# Screening crystals that contain molybdenum for a target Debye temperature

This search covers 15 crystals that contain molybdenum and targets a Debye temperature of 492.43 K within 20.00 K. The Debye temperature is calculated for each candidate in turn, with PBEsol in VASP.

We start from the volume per atom of the candidates, as found in earlier calculations.

| candidate | volume per atom (Å³) |
|---|---|
| AgPtMo2 (Pmm2) | 15.24 |
| CaMoO4 (I4_1/a) | 12.79 |
| NbMoN2 (Pmm2) | 10.26 |
| ZrNb2MoN4 (P-3m1) | 10.75 |
| NbMoSi4 (P4/mmm) | 13.85 |
| Ag2Mo (Immm) | 16.06 |
| Rb4MoS4 (P-43m) | 32.05 |
| AlMo (Cmmm) | 14.95 |
| Ta2Mo3 (R-3m) | 16.18 |
| AgMo (P2_1/m) | 15.99 |
| Al5CuWMo (P4/mmm) | 14.41 |
| NiMoSi (half-Heusler) | 14.16 |
| Ta2VMoC2 (P3m1) | 12.57 |
| Hf2MoC2N (I4mm) | 11.23 |
| W2MoSi6 (C222) | 13.30 |

Earlier results for crystals that contain molybdenum show that those with a larger volume per atom mostly have a lower Debye temperature, which guides our choice among them. We start with ZrNb2MoN4, which gives 723.45 K. The value is above the target. The next candidate should have a larger volume per atom. Ta2Mo3 has 16.18 Å³, and it gives 368.36 K. Drawing a straight line through the latest two results gives a volume per atom of about 14.28 Å³. We calculate NiMoSi (14.16 Å³) and obtain 349.35 K. For NiMoSi, the value went the wrong way despite its volume per atom, which shows that other factors matter too. The search goes on. Since the value falls short, we try Hf2MoC2N, whose volume per atom is smaller at 11.23 Å³. It gives 574.66 K. A linear estimate from the last two points suggests a volume per atom near 12.30 Å³. Of those left, Ta2VMoC2, at 12.57 Å³, comes closest and yields 480.48 K. This crystal fits the search, and no further candidates need to be checked.